The goal was to find, among 14 crystals of two elements, a crystal with an elastic constant C44 of 121.80 GPa, give or take 3.00 GPa. Candidates were calculated one by one with MEAM in LAMMPS. The volume per atom of the candidates had been calculated before, and the values appear in the table below.

\begin{tabular}{lrr}
\hline
candidate & structure & volume per atom (Å³) \\
\hline
CoNi4 & I4/m & 10.977 \\
Fe2Ni & I4/mmm & 11.613 \\
CoCu2 & P-3m1 & 11.651 \\
CoCu & R-3m & 11.608 \\
MnCo3 & P4/mmm & 11.191 \\
V4Pd5 & I4/mmm & 14.438 \\
Ni2Pd & I4/mmm & 12.368 \\
Co3Ni & Cu3Au type & 10.998 \\
Mn3Ni5 & Im-3m & 11.483 \\
LiMg7 & Im-3m & 22.455 \\
MnCo3 & R-3m & 11.182 \\
CoCu3 & R-3m & 11.682 \\
Co2Cu & CdI2 type & 11.391 \\
Co2Ni & I4/mmm & 11.013 \\
\hline
\end{tabular}

Earlier results for crystals of two elements showed that those with a larger volume per atom mostly had a lower elastic constant C44, and this guided the choice.

1. The search began with Co2Ni, which gave 101.84 GPa.
2. Since the value was below the target, CoNi4 was tried next, with a smaller volume per atom of 10.977 Å³. The result was 127.18 GPa.
3. That was too high, so the next candidate had a larger volume per atom: Co3Ni, with 10.998 Å³. It gave 120.31 GPa.

This crystal met the target, and the search ended there.